The question is which of 11 crystals that contain nitrogen has a density of 5.0 g/cm³, within 0.2 g/cm³. The density is calculated with PET-OMAD-S in UPET 0.3.1, one candidate at a time.

The mean atomic mass is already known for each candidate. It is listed below.

```
candidate     structure  mean atomic mass (u)
Si3Ge3N8             Cc                  29.6
YSc4Al4InN10        P-1                  31.6
In2SbN              R3m                  91.4
Na3N           P6_3/mmc                  20.7
In4SbP2N          P-4m2                  82.1
HfNbCN            P-6m2                  74.4
ZrHfTi2MoN5          Cm                  53.1
ZnCd2N2          I4/mmm                  63.6
Sc5BN6             P3m1                  26.6
B4SbN3             P3m1                  25.9
ZrSi3GeSnN8         R3m                  34.2
```

For crystals that contain nitrogen, earlier data link mean atomic mass and density. A higher mean atomic mass mostly comes with a higher density. The search follows this link. The first candidate is In4SbP2N. Its density comes out as 5.6 g/cm³. The result is above the target. The next candidate should have a lower mean atomic mass. That is HfNbCN, at 74.4 u, which gives 9.3 g/cm³. HfNbCN did not follow the tendency. Its result is further from the target. The mean atomic mass is not the whole story, and the search goes on. Since the value is too high, we choose Na3N, whose mean atomic mass is lower, at 20.7 u. Its result is 2.1 g/cm³. The last two results, joined by a straight line, suggest a mean atomic mass of about 42.3 u. ZrSi3GeSnN8 is nearest among those left, at 34.2 u. It gives 5.5 g/cm³. The linear estimate for the mean atomic mass is about 32.2 u. Of the remaining crystals, YSc4Al4InN10 is closest, at 31.6 u. The value is 5.0 g/cm³. This matches the target of 5.0 g/cm³ within the tolerance. The search ends with this crystal.